## Pressure and the density of Si3GeC4 (P3m1)

The task is to find the pressure at which Si3GeC4 (P3m1) has a density of 4.015 g/cm³, within 0.020 g/cm³. The runs use CHGNet 0.3.0 in the chgnet package. Only the following settings are available: 0, 5, 10 and 20 GPa.

The search begins at 0 GPa, with a result of 3.835 g/cm³.

Because pressure raises the density and the current value is too low, the next setting to try is 10 GPa. This yields 4.012 g/cm³. The result is close enough to the target 4.015 g/cm³. No further run is needed.